Among 12 crystals with the rock-salt structure, we searched for one with a volume per atom of 31.3 Å³, within 1.0 Å³, calculating one candidate at a time with CP2K at the optB88-vdW level.

The previously known mean atomic masses of the candidates are collected in the following table.

```json
[
  {"candidate": "RbBr", "mean atomic mass (u)": 82.69},
  {"candidate": "PbTe", "mean atomic mass (u)": 167.40},
  {"candidate": "PbS", "mean atomic mass (u)": 119.63},
  {"candidate": "PbSe", "mean atomic mass (u)": 143.09},
  {"candidate": "GeSe", "mean atomic mass (u)": 75.80},
  {"candidate": "ZnSe", "mean atomic mass (u)": 72.18},
  {"candidate": "RbH", "mean atomic mass (u)": 43.24},
  {"candidate": "VC", "mean atomic mass (u)": 31.48},
  {"candidate": "YBi", "mean atomic mass (u)": 148.94},
  {"candidate": "LaAs", "mean atomic mass (u)": 106.92},
  {"candidate": "TaN", "mean atomic mass (u)": 97.48},
  {"candidate": "TaSi", "mean atomic mass (u)": 104.52}
]
```

In earlier results for crystals with the rock-salt structure, crystals with a higher mean atomic mass mostly had a larger volume per atom as well, which guides the selection here. Calculated first, PbS has a volume per atom of 28.1 Å³. As the result is too low, PbSe was taken next because of its higher mean atomic mass, 143.09 u, and it gives 31.0 Å³. This matches the target of 31.3 Å³ within the tolerance, so this crystal is the one in question.